### Al4CoNiPt2 (Amm2): adjusting the biaxial strain in the (001) plane to reach a set density of states near the Fermi level

The task in this exercise is to find the biaxial strain in the (001) plane that brings the density of states near the Fermi level of Al4CoNiPt2 (Amm2) to 0.561 states/eV per atom, to within 0.006 states/eV per atom, using BLYP as implemented in SIESTA. All geometries come from an earlier relaxation with PBEsol. Calculations are available only at the following settings: 0, +1.5, +3 and +4.5 %.

The first run, at 0 %, gives 0.440 states/eV per atom. Our first choice was an extreme setting, and it produced a value that is too low. Only one side of the range is left to search. Running +3 % gives 0.529 states/eV per atom. Drawing a straight line through the last two points gives an estimate of about +4.1 %. We run the nearest setting, +4.5 %, and get 0.562 states/eV per atom. We have reached the target of 0.561 states/eV per atom within the tolerance, so we stop.